Finding a target band gap among crystals that contain germanium

The task: among 12 crystals that contain germanium, find a crystal with a band gap of 2.603 eV, within 0.100 eV. SIESTA with vdW-DF-C09 calculates one candidate after another. The crystal structures come from an earlier relaxation with PBE. Each candidate comes with a known mean atomic mass, as listed below:

\begin{tabular}{lr}
\hline
candidate & mean atomic mass (u) \\
\hline
Si2Ge3Sn (P3m1) & 65.46 \\
Zr2HfGeO8 (P-42m) & 46.80 \\
SiGeO4 (C2) & 27.45 \\
Si5Ge2C3 (I-4m2) & 32.17 \\
Si2GeN4 (Pm) & 26.40 \\
Si2GeC3 (P3m1) & 27.47 \\
Ti2Pt2SiGe (Pmn2\_1) & 97.77 \\
Si5Ge4C (I-4m2) & 44.30 \\
MgMnGe (P4/nmm) & 50.62 \\
ZrGeO4 (P4/nbm) & 37.98 \\
GeSnTeSe (R3m) & 99.48 \\
GeSn (Imm2) & 95.67 \\
\hline
\end{tabular}

Earlier results for crystals that contain germanium guide the search. In these crystals, the band gap is mostly smaller when the mean atomic mass is higher.

A first calculation for SiGeO4 (C2) yields 4.070 eV.

This is too high, so the next candidate has a higher mean atomic mass: MgMnGe, with 50.62 u. It gives 0.000 eV.

A straight line through the last two results puts the target at a mean atomic mass of about 35.80 u. Among the crystals left, ZrGeO4 comes nearest with 37.98 u, and it gives 3.355 eV.

A linear estimate from the last two results points to a mean atomic mass near 40.81 u. The closest remaining candidate is Si5Ge4C (44.30 u), which yields 0.000 eV.

The search ends here without a match. The results so far, together with the rule that guides the search, place the wanted crystal at a mean atomic mass between 37.98 u and 44.30 u, but none of the untried candidates falls in that range. The closest result is that of ZrGeO4, at 3.355 eV.